This section describes a search for the biaxial strain in the (111) plane that brings the in-plane stress of Mg3ZnTe4 (P-43m) to 0.743 GPa, within a tolerance of 0.100 GPa. All runs used PET-OMat-S+D3(BJ) in UPET. Only the settings -2, -1, +1 and +2 % are accessible in these calculations.

The search begins at -2 %, with a result of -1.411 GPa.

At this point the value is too low. It is known that more stretching needs more tensile stress. Following this, we chose +1 %, which gives 0.679 GPa. This is within the tolerance, so the search is complete.